This section determines the biaxial strain in the (001) plane at which the volume per atom of Si (Ia-3) reaches 17.425 Å³, within 0.020 Å³. The answer is obtained from Stillinger-Weber calculations in LAMMPS. The available runs are restricted to the settings -2.4, -1.6, -0.8 and 0 %.

A first calculation at -0.8 % gives 17.749 Å³.

As the current value is too high and stretching a crystal usually gives it more volume, the search moves to -2.4 %. The result there is 17.421 Å³.

This meets the target within the tolerance, and the search is concluded.

Interpolation between the runs places exactly 17.425 Å³ at about -2.380 %.